### Finding the biaxial strain in the (001) plane at which CoNi2Pt3 (C2/m) reaches a target in-plane stress

The question here is at which biaxial strain in the (001) plane the in-plane stress of CoNi2Pt3 (C2/m) reaches 3.7 GPa, within 0.5 GPa. Calculations with PBEsol in VASP 6.6.1 are used to answer it. Within this work, runs are possible at -1.5, -0.75, +0.75 and +1.5 % and at no other settings.

The first run, at -1.5 %, gives -6.3 GPa. It is known that more stretching needs more tensile stress. With the present value too low, the next run therefore uses +0.75 %, which yields 2.8 GPa. The direction was right but the step too small, so the run continues further at +1.5 %, which yields 5.5 GPa. Neither of the adjacent settings +0.75 % and +1.5 % meets the tolerance, although the target of 3.7 GPa lies between their results. The closest result belongs to +0.75 %, with 2.8 GPa. A linear estimate between the two puts the crossing at roughly +1.00 %.